Here, PBE calculations in VASP locate the pressure that gives Cs2Zn3SeN2 (P6/mmm) a minimum direct gap of 0.34 eV to within 0.02 eV. Only the settings 0, 1.5, 3 and 4.5 GPa are available for this search.

A first run at 4.5 GPa returns 0.73 eV.

The first result, from a setting at the end of the range, lies above the target. The remaining settings all lie on one side, and the search picks 1.5 GPa from them. This run returns 0.48 eV.

A straight line through the last two runs reaches the target at about -0.2 GPa. The nearest available setting is 0 GPa, and it gives 0.33 eV.

This lies within the tolerance, so the search stops here.